### Target effective hole mass: a search across crystals that contain zirconium

Which of 8 crystals that contain zirconium has an effective hole mass of 0.577 mₑ, within 0.060 mₑ? To answer this, I calculated the effective hole mass of one candidate after another with PBE in CP2K.

The band gap of each candidate is known from earlier calculations and is listed below.

```
candidate      structure  band gap (eV)
Zr2HfSn3O9          Cmmm           1.76
ZrTiSn2O6           P4mm           1.61
ZrSi4C5              R3m           0.72
Zr2HfGeO8            I-4           4.09
ZrSi2GeO8            R3m           3.78
ZrCoAs      half-Heusler           1.19
ZrHfGe2O8          I-4m2           3.95
ZrPbSeO2            P4mm           2.14
```

Earlier results for crystals that contain zirconium show that those with a larger band gap mostly have a larger effective hole mass. I used this to guide the choice of the next candidate.

1. The first candidate is Zr2HfSn3O9, whose effective hole mass comes out as 0.415 mₑ.
2. The value is below the target. Moving to a larger band gap, I calculated ZrPbSeO2, whose band gap is 2.14 eV, and found 0.603 mₑ.

This crystal is therefore the one I was looking for.